Using VASP 6.6.1 with PBE, we calculate the bulk modulus of 12 crystals of two elements, one at a time, until one reaches 36 GPa within 7 GPa.

The table below lists the volume per atom for every candidate, taken from earlier calculations.

| candidate | structure | volume per atom (Å³) |
|---|---|---|
| Ge7Sn | P-43m | 25.4 |
| EuTe | rock salt | 34.7 |
| Cu2Se | antifluorite | 16.6 |
| Pt4Ru | I4/mmm | 15.2 |
| MnPt3 | Cu3Au type | 15.1 |
| LuAl2 | cubic Laves | 19.5 |
| TiAs | P6_3/mmc | 17.5 |
| InSe | rock salt | 26.0 |
| OsSi | P2_13 | 13.8 |
| SnSb | rock salt | 29.6 |
| Ag3Au | Cu3Au type | 17.8 |
| CoCu | P4/mmm | 11.5 |

Among crystals of two elements, a larger volume per atom has mostly gone with a lower bulk modulus in earlier results. We use this to pick candidates.

1. We start with MnPt3, which gives 217 GPa.
2. The result is above the target. Next is SnSb, with a larger volume per atom of 29.6 Å³, giving 51 GPa.
3. To bring the value down, the search moves to a larger volume per atom and takes EuTe (34.7 Å³), which gives 34 GPa.

This is the crystal we were after, which completes the search.